How the mean nearest-neighbour distance of Al (fcc) responds to pressure

This search looks for the pressure that brings the mean nearest-neighbour distance of Al (fcc) to 2.86 Å. A deviation of up to 0.01 Å is accepted. All runs use MEAM in LAMMPS 22 Jul 2025. Calculations could be carried out at 0, 3, 6 and 12 GPa and at no other settings.

The first run, at 12 GPa, gives 2.75 Å. The result so far is too low. It is known that pressure usually brings the atoms closer together. The next run therefore uses 3 GPa. It gives 2.83 Å. Fitting a straight line to the last two runs points to about -0.4 GPa. We take 0 GPa as the nearest option. The result is 2.86 Å. This is close enough to the target value of 2.86 Å. The search therefore ends.